This section searches 12 tellurium-doped crystals for a crystal with a maximum gap near the Fermi level of 1.0 eV, to within 0.1 eV. Each candidate in turn is calculated in the unnamed plane-wave code with HSE06. Earlier calculations give the distance to the site's neighbours of each candidate, as listed in the following table.

| candidate | crystal structure | defect | mean distance to neighbours (Å) |
|---|---|---|---|
| HfO2 | P4_2/nmc | Te-doped, cell of 48 atoms | 2.1472 |
| MgO2 | Pa-3 | Te-doped, cell of 48 atoms | 2.3994 |
| ZnIn2SnAs4 | I-42m | Te-doped, cell of 32 atoms | 2.8415 |
| MgSnAsP | I2_12_12_1 | Te-doped, cell of 32 atoms | 2.8312 |
| CaF2 | fluorite | Te-doped, cell of 24 atoms | 2.5432 |
| SnS2 | Fd-3m | Te-doped, cell of 48 atoms | 2.8487 |
| CdGeP2 | I-42d | Te-doped, cell of 40 atoms | 2.7732 |
| ZnGeSb2 | I-42d | Te-doped, cell of 32 atoms | 2.7423 |
| Mo3Se4 | R-3 | Te-doped, cell of 28 atoms | 2.7188 |
| Bi2SeO2 | I4/mmm | Te-doped, cell of 25 atoms | 3.5798 |
| CdS | wurtzite | Te-doped, cell of 48 atoms | 2.8448 |
| CdSe | wurtzite | Te-doped, cell of 36 atoms | 2.9604 |

Previous results for tellurium-doped crystals indicate that a larger distance to the site's neighbours mostly comes with a smaller maximum gap near the Fermi level. Candidates are chosen with this in mind.

1. For Te-doped MgSnAsP, the first candidate, the calculation gives 1.4 eV.
2. Above the target as it is, this result calls for a crystal with a larger distance to the site's neighbours. The choice falls on Te-doped CdSe, with 2.9604 Å, which gives 1.0 eV.

Here the target of 1.0 eV is met, and the crystal in question has been found after two runs.